We vary the pressure for AlRu (CsCl type). The goal is a phonon-limited resistivity at 300 K of 6.64 μΩ cm, within 0.05 μΩ cm. The calculations use r2SCAN in the unnamed code. The calculations can be done only at 0, 2.5, 5 and 10 GPa.

The first run is at 0 GPa. It gives 6.88 μΩ cm. The first run was made at an extreme setting. Its result was too high. That leaves only the settings on one side. The next choice is 2.5 GPa, which gives 6.62 μΩ cm.

At 2.5 GPa, the result is 6.62 μΩ cm. This lies within the tolerance. The search ends after two runs. An interpolation between the runs puts exactly 6.64 μΩ cm at about 2.31 GPa.